The task is to pick from 10 sulfur-doped crystals the one whose change in volume per atom is 1.223 %, to within 0.200 %. Each candidate in turn is calculated with SevenNet-l3i5, using SevenNet. Earlier calculations give the distance to the site's neighbours of each candidate:

```
candidate   crystal structure                     defect  mean distance to neighbours (Å)
TaNb4CN4                P-6m2  S-doped, cell of 40 atoms                             2.39
Hf4CN2                 I4/mmm  S-doped, cell of 35 atoms                             2.45
YSe                 rock salt  S-doped, cell of 32 atoms                             2.75
Ba3SrTa2O9             P6_3/m  S-doped, cell of 30 atoms                             2.66
ScN                 rock salt  S-doped, cell of 32 atoms                             2.43
Al6C3N2                  R-3m  S-doped, cell of 33 atoms                             2.33
ZrTiSeC                   R3m  S-doped, cell of 28 atoms                             2.68
Sr2MgReO6               Fm-3m  S-doped, cell of 40 atoms                             2.26
NaInSe2                  R-3m  S-doped, cell of 28 atoms                             2.84
Ti5Ge3N              P6_3/mcm  S-doped, cell of 36 atoms                             2.40
```

Earlier results on sulfur-doped crystals show distance to the site's neighbours and change in volume per atom moving in opposite directions in most cases. So a larger distance to the site's neighbours points to a smaller change in volume per atom.

Starting with S-doped Ti5Ge3N, we obtain 2.549 %.

Since the value is too high, the next candidate has a larger distance to the site's neighbours. That is S-doped ScN, with 2.43 Å. Its result is 3.301 %.

The rule of thumb failed for S-doped ScN. Its result is further from the target, so distance to the site's neighbours is not the whole story. The search continues. We need to come down, so we choose S-doped Ba3SrTa2O9, whose distance to the site's neighbours is larger, at 2.66 Å. This gives 1.342 %.

This crystal fits. No further candidate is needed.